The aim of this series is to determine at which biaxial strain in the (10-10) plane the density of HfMoN2 (P-3m1) reaches 11.67 g/cm³, within 0.02 g/cm³. Calculations with r2SCAN in the unnamed plane-wave code are used to answer this. The runs are restricted to -1.6, -0.8, 0, +0.8 and +1.6 %, and no other settings are available.

The initial run was made at 0 % and produced 11.51 g/cm³. Because stretching a crystal usually lowers its density, a value that is too low indicates which side of the range to pursue. The run at -1.6 % was chosen on that basis and yields 11.74 g/cm³. A linear estimate from the last two results places the target at about -1.11 %. The run was made at -0.8 %, the closest setting available, and yielded 11.63 g/cm³. No setting was found. The settings -1.6 % and -0.8 % are neighbours, and their results enclose the target of 11.67 g/cm³, but each lies outside the tolerance. The result of -0.8 %, 11.63 g/cm³, is the closer one. By linear interpolation, the target corresponds to approximately -1.09 %.